Which of 10 crystals of space group Cmcm reaches a heat capacity at 300 K of 22.0 J/(K·mol of atoms) within 0.2 J/(K·mol of atoms)? I address this with r2SCAN calculations in VASP 6.6.1, one candidate after another.

The mean atomic mass is already known for every candidate and is listed below.

```
candidate  mean atomic mass (u)
VInO4                      38.3
ScVO4                      26.6
Si                         28.1
MgSO4                      20.1
VGaO4                      30.8
TiSi                       38.0
CdSO4                      34.7
Sn                        118.7
VAlO4                      23.7
HfSi                      103.3
```

Among crystals of space group Cmcm, a higher mean atomic mass has mostly gone with a higher heat capacity at 300 K in earlier results, and I rely on this to choose among the candidates.

CdSO4 is calculated first and gives 16.8 J/(K·mol of atoms). Too low. A crystal with a higher mean atomic mass comes next, namely HfSi at 103.3 u, which gives 22.4 J/(K·mol of atoms). With the result above the target, I move to VInO4, whose mean atomic mass of 38.3 u is lower. The calculation gives 18.3 J/(K·mol of atoms). I stopped the search once no untried candidate remained with mean atomic mass between 38.3 u and 103.3 u, the range implied by my results and by the search rule. In total I made three runs. The closest I came was HfSi's 22.4 J/(K·mol of atoms).